## Screening crystals that contain antimony for a wanted Debye temperature

Goal: find, among 11 crystals that contain antimony, a crystal whose Debye temperature is 289.0 K give or take 6.0 K. Method: PET-OMat-S, code: UPET, one crystal per run.

From earlier calculations we already know the mean nearest-neighbour distance of every candidate. Here they are:

```json
[
  {"candidate": "Al4Ga2SbAs5 (P3m1)", "mean nearest-neighbour distance (Å)": 2.505},
  {"candidate": "In3SbAsP (P3m1)", "mean nearest-neighbour distance (Å)": 2.663},
  {"candidate": "In4BiSbP2 (Pmm2)", "mean nearest-neighbour distance (Å)": 2.697},
  {"candidate": "In4Sb3As (P-43m)", "mean nearest-neighbour distance (Å)": 2.778},
  {"candidate": "Ni3Cu3Sb2 (Pmm2)", "mean nearest-neighbour distance (Å)": 2.610},
  {"candidate": "ScSb (rock salt)", "mean nearest-neighbour distance (Å)": 2.947},
  {"candidate": "Li4Ag2BiSb (P-4m2)", "mean nearest-neighbour distance (Å)": 2.899},
  {"candidate": "Ga3InSbP3 (Pmm2)", "mean nearest-neighbour distance (Å)": 2.458},
  {"candidate": "Al3In2Sb3As2 (Cm)", "mean nearest-neighbour distance (Å)": 2.622},
  {"candidate": "B6Sb5P (P3m1)", "mean nearest-neighbour distance (Å)": 2.196},
  {"candidate": "VMnSbAs (P3m1)", "mean nearest-neighbour distance (Å)": 2.576}
]
```

To pick candidates we lean on earlier results for crystals that contain antimony: those with a larger mean nearest-neighbour distance mostly have a lower Debye temperature.

For In3SbAsP, the first candidate, the Debye temperature is 216.0 K. Since we fell short, we look for a smaller mean nearest-neighbour distance. Al4Ga2SbAs5, at 2.505 Å, gives 330.8 K. Drawing a straight line through the last two points, we expect the target near a mean nearest-neighbour distance of 2.563 Å. So we take VMnSbAs (2.576 Å) and get 293.0 K. That meets the target of 289.0 K within the tolerance, and the search stops here.